Which volume per atom gives Ag (fcc) a pressure of 2.1 GPa, to within 0.5 GPa? Calculations with r2SCAN+D4 in VASP are used to find out. Consider only 16.025, 16.707, 17.014 and 17.389 Å³, since runs at any other setting are not possible here.

The run at 16.025 Å³ returns 7.8 GPa. The value so far is too high. Since a smaller volume means a higher pressure, the next setting is 17.014 Å³. It gives 0.1 GPa. A straight line through the last two runs reaches the target at about 16.76 Å³. The nearest available setting is 16.707 Å³, which gives 2.1 GPa. The result is within the tolerance of the target value, so no further run is needed. The search took three runs.